**Search over biaxial strain in the (111) plane for a chosen volume per atom of Ta (bcc)**

For Ta (bcc), the biaxial strain in the (111) plane is varied until the volume per atom reaches 17.848 Å³ within 0.010 Å³. Each run is a PBEsol calculation in SIESTA 5.4.2. Results are available for -0.5, 0, +0.5 and +1 %, and nowhere in between.

First, at +0.5 %: 17.755 Å³. So far the result is too low, and stretching a crystal usually gives it more volume. This points to +1 % as the next setting. It gives 17.843 Å³. Since this lies within the tolerance of the target, no further runs are needed.